This study searches 14 crystals that contain selenium for a band gap of 0.5 eV within 0.1 eV. Each candidate is evaluated in turn with SCAN as implemented in GPAW. Prior to these calculations, all structures were relaxed using r2SCAN.

The candidates and their known values of the mean atomic mass are given in the following table.

| candidate | structure | mean atomic mass (u) |
|---|---|---|
| Na2LiTaSe3S | Cm | 63 |
| Sn3PbSe4 | Pm-3m | 110 |
| Mg3ZnSeS3 | Pm | 39 |
| GeSnSe2 | Cmc2_1 | 87 |
| VCu3Se2S2 | Cmm2 | 58 |
| RbLiSe | P4/nmm | 57 |
| HgCdSe2 | P3m1 | 118 |
| KSe3Br | R3m | 71 |
| GaTlTeSe | P4mm | 120 |
| ZnHg3SeS3 | Pm | 105 |
| Cd2HgSe3 | P3m1 | 110 |
| CdPbSeS | P4/mmm | 108 |
| Mg2AlCuSe4 | I-42m | 57 |
| Rh3Ge2Se2 | R-3m | 87 |

In the case of crystals that contain selenium, earlier work shows that a higher mean atomic mass is largely associated with a smaller band gap, and the search is steered accordingly.

1. The initial calculation, for Mg2AlCuSe4, returns a band gap of 1.9 eV.
2. As this exceeds the target, a crystal with a higher mean atomic mass is chosen next: GeSnSe2, with 87 u, which gives 0.4 eV.

The target is reproduced within the tolerance, and this crystal is accordingly selected.